This entry seeks a crystal with a band gap of 1.668 eV, within 0.050 eV, among 9 crystals of four elements. Each candidate is calculated in turn with PBE0, using VASP. Structural relaxation had been carried out earlier with PBE. The following table gives the known mean atomic mass of every candidate.

| candidate | mean atomic mass (u) |
|---|---|
| Mg2Zn2TeSe3 (P3m1) | 67.99 |
| Al5GaAs2P4 (Pm) | 39.86 |
| Cs2Au2IBr5 (Fmm2) | 118.62 |
| BeCd2Se2S (I-4m2) | 70.64 |
| LiCuHBr (R3m) | 37.85 |
| VMn2BiO7 (Cm) | 43.80 |
| TaAg3Te2S2 (Cmm2) | 102.98 |
| Sc2GeTe2Se2 (Imm2) | 82.24 |
| Rb3K3Ag2O2 (P4mm) | 62.14 |

The choice is guided by earlier results for crystals of four elements, in which a higher mean atomic mass is mostly accompanied by a smaller band gap.

For Mg2Zn2TeSe3, the first candidate, the band gap comes out at 2.320 eV.

The result exceeds the target. The next candidate is therefore Sc2GeTe2Se2, whose mean atomic mass is higher at 82.24 u, and it yields 1.749 eV.

With the result above the target, TaAg3Te2S2 follows, having a mean atomic mass of 102.98 u, which is higher. Its result is 2.828 eV.

With TaAg3Te2S2, the search moves away from the target despite the rule of thumb, indicating that more than the mean atomic mass matters. With the result above the target, Cs2Au2IBr5 follows, having a mean atomic mass of 118.62 u, which is higher. Its result is 1.689 eV.

The result falls within the tolerance of the target, so this is the crystal being sought.